# Selecting among crystals of space group R-3m a crystal with a prescribed minimum direct gap

From 11 crystals of space group R-3m, a crystal is to be identified whose minimum direct gap is 0.8 eV, within 0.1 eV. The minimum direct gap is obtained one candidate at a time from optB86b-vdW calculations in VASP 6.6.1. The following table gives the mean atomic mass of all candidates, as known beforehand.

```
candidate  mean atomic mass (u)
ZrSiO4                     30.6
ScGaN2                     35.7
GeBi2Te4                  143.0
GaInN2                     53.1
GaAlN2                     31.2
BaSrTe2                   120.0
NaHF2                      15.5
Bi3SbS6                    94.1
AlIn3N4                    53.4
Sc3AlN4                    27.2
GeC                        42.3
```

The choice is guided by earlier results for crystals of space group R-3m: where the mean atomic mass is higher, the minimum direct gap mostly takes a smaller value. The first crystal calculated is GaAlN2, with a result of 2.7 eV. The result lies above the target. The next choice is therefore AlIn3N4, whose mean atomic mass of 53.4 u is higher. Its result is 0.8 eV. The result matches the target of 0.8 eV within the tolerance, so this crystal is the one looked for, found after two runs.